### Minimum direct gap as a selection criterion for crystals that contain caesium

Among 9 crystals that contain caesium we look for a crystal whose minimum direct gap is 3.156 eV to within 0.100 eV. Each candidate is calculated separately with PBE, using VASP. For all candidates the mean atomic mass is known in advance:

\begin{tabular}{lrr}
\hline
candidate & structure & mean atomic mass (u) \\
\hline
Cs2LaAgCl6 & Fm-3m & 72.53 \\
CsNaSe & P4/nmm & 78.29 \\
CsSnF3 & cubic perovskite & 61.72 \\
Cs3As5O9 & P31m & 53.96 \\
Cs2S & antifluorite & 99.29 \\
CsCuAuBr3 & Ama2 & 105.52 \\
Cs3Rb2KBr3Cl3 & Cmm2 & 79.57 \\
CsGeBr3 & cubic perovskite & 89.05 \\
CsLuS2O8 & C2/m & 41.67 \\
\hline
\end{tabular}

For crystals that contain caesium, earlier results suggest that a higher mean atomic mass usually comes with a smaller minimum direct gap, so the choice follows that trend.

First, CsSnF3 is calculated, with a minimum direct gap of 1.731 eV.

The value is too low. Moving to a lower mean atomic mass, we calculate CsLuS2O8, whose mean atomic mass is 41.67 u, and obtain 5.627 eV.

Linear estimate from the last two results: the target should lie at a mean atomic mass near 54.39 u. The closest remaining candidate is Cs3As5O9, with 53.96 u. Its result is 3.205 eV.

The search ends here after three runs: this crystal meets the target.